Search among 13 crystals of two elements for a Debye temperature of 136.21 K within 20.00 K, calculating one candidate at a time with SevenNet-0 in SevenNet 0.13.0.

Candidates and their known mean atomic mass:

```
candidate,mean atomic mass (u)
Fe5Ni3 (Cmmm),56.9
CoSi2 (fluorite),38.4
CdO (rock salt),64.2
NaN3 (R-3m),16.3
TaN (I4_1md),97.5
InAs (wurtzite),94.9
Zn3W (Cu3Au type),95.0
ScN (rock salt),29.5
NiAg3 (Cu3Au type),95.6
ZnO (wurtzite),40.7
Zr3Au4 (R-3),151.7
NiAu3 (Cu3Au type),162.4
GeO2 (rutile),34.9
```

For crystals of two elements, earlier results link a higher mean atomic mass mostly to a lower Debye temperature, which guides the next choice.

Fe5Ni3 first: 351.81 K. To bring the result down, TaN was tried, having a higher mean atomic mass of 97.5 u. It gives 474.91 K. Contrary to the guide, TaN is further off. Mean atomic mass alone does not set the result. Continuing. To bring the result down, NiAu3 was tried, having a higher mean atomic mass of 162.4 u. It gives 123.40 K. 123.40 K for NiAu3 meets the target of 136.21 K, after three runs.